Using r2SCAN in VASP, we search for the pressure at which the lattice parameter a of Ge2Sn4Te3Se3 (P2/m) equals 7.3365 Å within 0.0090 Å. You can only run the calculation at the following settings: 0, 1, 2 and 4 GPa.

Starting at 0 GPa, we obtain 7.3853 Å. So far the value is too high. Since pressure usually shortens the lattice parameters, the next run uses 1 GPa, which gives 7.3351 Å. The result is within the tolerance, and the search is finished after two runs.